## Target lattice parameter a for SrHfO3 (cubic perovskite) and the pressure that gets there

This search looks for the pressure giving SrHfO3 (cubic perovskite) a lattice parameter a of 4.047 Å, with a tolerance of 0.003 Å. Each run is an rSCAN calculation in VASP 6.6.1. We can run at 0, 2, 4 and 8 GPa and at no other settings.

At 0 GPa the calculation returns 4.101 Å. Because pressure usually shortens the lattice parameters, and the current value is too high, 2 GPa is the setting to try next. It gives 4.086 Å.

Drawing a straight line through the last two points puts the target near 7.2 GPa. We run the nearest available setting, 8 GPa, and get 4.046 Å. Inside the tolerance, so no further runs are needed. Three runs in all.

All runs so far, in the order they were made:

| pressure (GPa) | a (Å) |
|---|---|
| 0 | 4.101 |
| 2 | 4.086 |
| 8 | 4.046 |